At which biaxial strain in the (0001) plane does Sc2Ge2Te5 (P-3m1) attain a mean nearest-neighbour distance of 2.9570 Å, to within 0.0020 Å? This was determined from rVV10 calculations performed with the unnamed plane-wave code. Calculations are available only at the following settings: -2.4, -1.2, 0, +1.2 and +2.4 %.

The first run, at +1.2 %, gives 2.9687 Å.
It is known that stretching a crystal usually moves its atoms apart. As the value so far was too high, the search moved to 0 %, where the result was 2.9566 Å.
The tolerance is thus satisfied, and the search terminates after two runs.